Volume per atom of FePd3 (Cu3Au type) as a function of biaxial strain in the (001) plane

The question is which biaxial strain in the (001) plane brings the volume per atom of FePd3 (Cu3Au type) to 14.90 Å³, within 0.03 Å³. It is answered with PET-OMat-S in UPET 0.3.1. Values are available at -2.4, -1.2, 0, +1.2 and +2.4 %. Other settings have no entries.

At 0 %, the first run gives 14.69 Å³. Because stretching a crystal usually gives it more volume, a value that is too low calls for a move to +1.2 %. The run with +1.2 % gives 14.81 Å³.

A linear estimate places the target at about +2.1 %. So the next run is at +2.4 %, which gives 14.92 Å³. The target is met within the tolerance. The search ends after three runs.